At which strain along [1-100] under uniaxial stress does the density of AlCuO2 (R-3m) reach 5.02 g/cm³, within 0.01 g/cm³? You answer this with PBEsol calculations in VASP. You can run the calculation only at 0, +1, +2 and +3 %.

You start at 0 % and obtain 5.12 g/cm³. So far the result is too high. We know that stretching a crystal usually lowers its density. This tells us which side to search, and the next run uses +1 %, which gives 5.09 g/cm³. A linear estimate from the last two runs points to about +3.3 %. You take the closest setting, +3 %, and get 5.02 g/cm³. This lies within the tolerance, so the search stops.

The table below lists every run described above, in the order in which they were made.

<table>
<tr><th>strain (%)</th><th>density (g/cm³)</th></tr>
<tr><td>0</td><td>5.12</td></tr>
<tr><td>1</td><td>5.09</td></tr>
<tr><td>3</td><td>5.02</td></tr>
</table>